## Which of the crystals that contain rhodium has the mean nearest-neighbour distance we want?

The question is which of 12 crystals that contain rhodium has a mean nearest-neighbour distance of 2.5702 Å, to within 0.0400 Å. To answer it, we calculate the mean nearest-neighbour distance candidate by candidate, using PBEsol in VASP.

Here is the mean atomic mass of each candidate, which is already known:

```
candidate	structure	mean atomic mass (u)
Ga2RhRu	Heusler	86
AuRhPb4	I422	188
ZnAl3Rh4	Im-3m	70
RhO2	rutile	45
Ga3Rh	Cu3Au type	78
RhIr	P4/mmm	148
MgRh4O8	R3m	43
SmIn5Rh	P4/mmm	118
LaInRh2Sn	I4mm	116
CeRh2P2	P4/nmm	82
Co2RhIr	P2/m	103
PtRhW6	P4/mmm	175
```

Here is a helpful pattern from earlier results: among crystals that contain rhodium, the mean atomic mass and the mean nearest-neighbour distance mostly rise together. So we let the mean atomic mass guide our choice.

The first candidate is RhO2, which gives 1.9386 Å. We are below the target, which points to a higher mean atomic mass. The next candidate is RhIr, with a mean atomic mass of 148 u, and it gives 2.6888 Å. If we draw a straight line through the last two results, the target falls at a mean atomic mass of about 132 u. The closest remaining candidate is SmIn5Rh (118 u), which gives 2.8803 Å. This time the rule of thumb did not work: the result for SmIn5Rh moved away from the target. Other things besides the mean atomic mass matter, and the search goes on. Since the result is too high, the next candidate should have a lower mean atomic mass. We take ZnAl3Rh4 (70 u) and get 2.5727 Å. So this is the crystal we were looking for, and the search stops here after four runs.